Among 13 crystals that contain gallium, we search for one with a band gap of 2.69 eV within 0.10 eV. Candidates are computed one by one using PBE+D3(BJ) in CP2K. The structures used here come from relaxations with PBEsol. Known values of mean atomic mass for all candidates are given in the following table.

```
candidate             mean atomic mass (u)
GaIn2Bi3 (C222)                      154.4
Al4GaAs4P (I-4)                       50.8
GaAgSeS (P-4)                         72.2
Al3Ga2In4Sb3As6 (Cm)                  83.0
GaAu6Sb (Pmm2)                       171.7
K2GaAgF6 (Fm-3m)                      37.0
Al2GaInO6 (P-3m1)                     33.5
GaInO3 (Cm)                           46.5
AlGa3F12 (Im-3m)                      29.0
Mg6GaSb (Pmm2)                        42.2
AlGaSbP (Cm)                          62.4
Al6GaInAs8 (P1)                       59.1
Al2Ga2PN3 (Pm)                        33.3
```

For crystals that contain gallium, earlier results show that a higher mean atomic mass mostly goes with a smaller band gap. This trend guides the choice of the next candidate.

We begin with Al4GaAs4P, obtaining 1.54 eV.

Since the value is too low, AlGa3F12 is tried next, having a lower mean atomic mass of 29.0 u. It yields 4.51 eV.

Following a straight line through the last two results points to a mean atomic mass of roughly 42.4 u. The nearest candidate, Mg6GaSb with 42.2 u, gives 0.00 eV.

Linear estimation from the latest pair suggests a mean atomic mass near 34.3 u, so Al2GaInO6 (33.5 u) is next, yielding 2.74 eV.

With this, the crystal sought is found after four runs.